The aim is to find the isotropic strain for which TaGe2 (fluorite) has a volume per atom of 20.4 Å³, with a tolerance of 0.2 Å³. Each run is a calculation with PBEsol in the unnamed code. Results can be looked up for the settings -1.64, 0, +0.18, +1.59 and +2.73 %, but not for any intermediate setting.

The search begins with a run at 0 %. The result is 19.8 Å³. Given that the value is too low and that a stretched lattice has more volume per atom, the appropriate next setting is +0.18 %. It yields 19.9 Å³. The last two runs, joined by a straight line, point to about +1.08 %. The nearest available setting is +1.59 %. It gives 20.7 Å³. No setting reaches the target. The neighbouring settings +0.18 % and +1.59 % give results on either side of 20.4 Å³, but neither is within the tolerance. The closer one is +1.59 %, with 20.7 Å³. A straight line between the two results reaches 20.4 Å³ at about +1.06 %.